### Locating a given mean nearest-neighbour distance among crystals that contain chlorine

To identify which of 12 crystals that contain chlorine had a mean nearest-neighbour distance of 2.386 Å within 0.040 Å, the candidates were calculated individually with PET-MAD-S 1.6 in UPET 0.3.1. The candidates are listed below together with their mean atomic mass, which was known in advance.

| candidate | structure | mean atomic mass (u) |
|---|---|---|
| CsPbCl3 | Pnma | 89.3 |
| KCl | CsCl type | 37.3 |
| LiCl | rock salt | 21.2 |
| LiScNCl | R3m | 25.3 |
| ScP2S4Cl | P4/mmm | 33.8 |
| YBi3Cl12 | Im-3m | 71.3 |
| Cs3KCl4 | Pm-3m | 72.5 |
| K2HgCl2F2 | I4/mmm | 55.4 |
| BaCaCl2F2 | Imma | 47.7 |
| Na3ClF2 | Immm | 23.7 |
| Li2AuCl3 | P-3m1 | 52.9 |
| Li4BrCl3 | Pm-3m | 26.8 |

Among crystals that contain chlorine, a higher mean atomic mass had been found mostly to go with a larger mean nearest-neighbour distance in earlier results. The search made use of this trend.

Li2AuCl3 was calculated first, and its mean nearest-neighbour distance was found to be 2.597 Å. To lower the result, a candidate with a lower mean atomic mass was selected, namely KCl (37.3 u). It gave 3.264 Å. Against the expected tendency, KCl gave a value further from the target, so the mean atomic mass could not account for everything. Being too high, the result led to the choice of Na3ClF2, a crystal with a lower mean atomic mass of 23.7 u, which yielded 2.342 Å. By a linear estimate from the two latest results, the target corresponds to a mean atomic mass of about 24.3 u. The closest remaining candidate, LiScNCl at 25.3 u, yielded 2.285 Å. Contrary to the rule of thumb, the calculation for LiScNCl led away from the target. The mean atomic mass was therefore not a complete guide. To raise the result, a candidate with a higher mean atomic mass was selected, namely ScP2S4Cl (33.8 u). It gave 2.385 Å. With this result the search was complete, as the crystal met the target.